The task is to find, among 10 crystals that contain magnesium, one with a Young's modulus of 53 GPa, within 3 GPa. Candidates are calculated one by one with PBE in the unnamed plane-wave code. Earlier calculations give the mean nearest-neighbour distance for each candidate. The values are listed below.

```
candidate,mean nearest-neighbour distance (Å)
MgHfTlAg (F-43m),3.0103
MgBe3Te2S2 (R3m),2.3082
Mg2ZrTiS6 (R3),2.4769
MgZn2O3 (P3m1),1.9958
MgZnO2 (Pmn2_1),1.9898
Na4MgTe2BrCl (I4mm),2.8186
Mg2SiSnN4 (I-4),1.8978
MgAlInS4 (Imma),2.4797
MgPb2Te2Se (P-3m1),3.0612
Mg6TeSe5 (P3m1),2.6125
```

Earlier results for crystals that contain magnesium show that a larger mean nearest-neighbour distance mostly goes with a lower Young's modulus. This guides the choice among these candidates.

MgBe3Te2S2 is calculated first and gives 85 GPa. Too high. Next comes Mg6TeSe5, whose mean nearest-neighbour distance is larger at 2.6125 Å. Its result is 40 GPa. A linear estimate from the last two results points to a mean nearest-neighbour distance of about 2.5246 Å. The closest candidate left is MgAlInS4, with 2.4797 Å. Its result is 78 GPa. The range from 2.4797 Å to 2.6125 Å is where the wanted mean nearest-neighbour distance should lie. That range follows from the results so far and the rule that guided the search. It contains no untried candidate. The closest result was 40 GPa, for Mg6TeSe5. The search ends here without a match.